Going through crystals of four elements to match a maximum zone-centre phonon frequency without LO shift

We're looking through 10 crystals of four elements for a maximum zone-centre phonon frequency without LO shift of 196 cm⁻¹, with a tolerance of 20 cm⁻¹. The maximum zone-centre phonon frequency without LO shift of each candidate is calculated with MACE-MPA-0 in MACE as we go. The table gives the mean atomic mass for all the candidates, known beforehand.

| candidate | structure | mean atomic mass (u) |
|---|---|---|
| Zr2InBiTe2 | P-4m2 | 127 |
| ZrHf2VN4 | Pmm2 | 69 |
| TaWSi2Ge2 | C2/m | 94 |
| Ca3Zr2HfO9 | P-3m1 | 42 |
| Ru2SnPb3O9 | P4/mmm | 72 |
| AlGa4As4P | Imm2 | 64 |
| ZnCd2Se2S | I-4m2 | 80 |
| LiTa2AgSe6 | R3 | 95 |
| Mn2CoNiSb2 | R3m | 79 |
| TiCo3Ir3Mo | P-4m2 | 112 |

Because earlier results for crystals of four elements show a higher mean atomic mass mostly paired with a lower maximum zone-centre phonon frequency without LO shift, the mean atomic mass guides which candidate to try. Our first calculation is for AlGa4As4P, which comes to 389 cm⁻¹. The value is too high. A crystal with a higher mean atomic mass is taken next, ZnCd2Se2S (80 u), and gives 253 cm⁻¹. A straight line through the last two results puts the target at a mean atomic mass of about 87 u. Of the candidates left, TaWSi2Ge2 is nearest, at 94 u, and gives 318 cm⁻¹. Here the rule of thumb fails, since TaWSi2Ge2 ends up further from the target, so something besides the mean atomic mass plays a part. To lower the result, the search moves to a higher mean atomic mass with TiCo3Ir3Mo (112 u), which gives 252 cm⁻¹. Drawing a straight line through these two points, the target falls near a mean atomic mass of 127 u. Closest among the remaining crystals is Zr2InBiTe2 (127 u), which gives 184 cm⁻¹. So the search ends at Zr2InBiTe2, with 184 cm⁻¹, after five runs.